Among 15 films that contain oxygen, we look for an electron affinity of 4.47 eV, within 0.10 eV. Calculations with PW91 in GPAW test the candidates one after another. The structures were relaxed beforehand with PBE, a different method.

We start from earlier calculations. They give the following band gap for the candidates.

```json
[
  {"candidate": "Y2O3(0001)", "crystal structure": "R-3c", "film": "5.1 Å", "band gap (eV)": 1.921},
  {"candidate": "ScPO4(110)", "crystal structure": "I4_1/amd", "film": "4.7 Å", "band gap (eV)": 4.028},
  {"candidate": "SnSiO4(100)", "crystal structure": "P-42_1m", "film": "9.1 Å", "band gap (eV)": 1.863},
  {"candidate": "AlInCu2O4(11-20)", "crystal structure": "P-3m1", "film": "7.8 Å", "band gap (eV)": 0.285},
  {"candidate": "Ta2O5(100)", "crystal structure": "Cmmm", "film": "5.8 Å", "band gap (eV)": 2.038},
  {"candidate": "Ga2O3(0001)", "crystal structure": "R-3c", "film": "9.1 Å", "band gap (eV)": 2.656},
  {"candidate": "MgZnO2(010)", "crystal structure": "Pmc2_1", "film": "17.0 Å", "band gap (eV)": 2.056},
  {"candidate": "NbInO4(001)", "crystal structure": "P2/c", "film": "5.2 Å", "band gap (eV)": 2.314},
  {"candidate": "InCuO2(11-20)", "crystal structure": "R-3m", "film": "10.1 Å", "band gap (eV)": 0.216},
  {"candidate": "MgBe3O4(010)", "crystal structure": "Cm", "film": "5.7 Å", "band gap (eV)": 4.026},
  {"candidate": "ZrO2(100)", "crystal structure": "P4_2/nmc", "film": "9.1 Å", "band gap (eV)": 2.876},
  {"candidate": "SiGeO4(100)", "crystal structure": "Cmmm", "film": "9.2 Å", "band gap (eV)": 2.318},
  {"candidate": "BaWO4(001)", "crystal structure": "I4_1/a", "film": "9.7 Å", "band gap (eV)": 4.478},
  {"candidate": "AlBiO3(100)", "crystal structure": "C2/m", "film": "11.8 Å", "band gap (eV)": 2.479},
  {"candidate": "Al2O3(0001)", "crystal structure": "R-3c", "film": "8.8 Å", "band gap (eV)": 4.684}
]
```

Among films that contain oxygen, a larger band gap mostly goes with a smaller electron affinity. Earlier results show this. We use it to pick the next candidate.

The search begins with Y2O3(0001). It gives 1.49 eV. The value is below the target. Next is InCuO2(11-20), with a smaller band gap of 0.216 eV. It gives 4.47 eV. The result matches 4.47 eV within the tolerance. The search among the crystals stops here.